**Finding the share of Al replaced by In that gives ScAl3O6 (R3) the wanted shear modulus**

Target for ScAl3O6 (R3): a shear modulus of 97.4 GPa, within 3.0 GPa. I change the share of Al replaced by In and calculate each setting with PBEsol in GPAW. Runs are possible at 0, 33.3, 66.7 and 100 % and at no other setting.

Run 1 at 0 %: 120.0 GPa. My starting point was already at the end of the range, and the result there was too high. That leaves only one direction to go, so the next run was 66.7 %, which gave 86.4 GPa. The linear estimate from the last two runs is about 45 %. I used 33.3 %, the closest setting, and got 98.4 GPa. Close enough to 97.4 GPa. Search done.